Lattice parameter a of Hg2PbP2 (P-4m2) as a function of pressure

Problem: find the pressure at which the lattice parameter a of Hg2PbP2 (P-4m2) reaches 3.84 Å within 0.01 Å. The lattice parameter a is calculated with PBE in the unnamed code. Only the settings 0, 1.5, 3 and 6 GPa can be computed.

Starting at 0 GPa, the result is 3.92 Å. It is known that pressure usually shortens the lattice parameters. With the present value too high, the next run uses 1.5 GPa and gives 3.87 Å. A straight line through the two most recent runs puts the target at roughly 2.4 GPa. The next run uses 3 GPa, the closest possible setting, and yields 3.83 Å. The deviation from 3.84 Å is within the tolerance. The search is complete after three runs.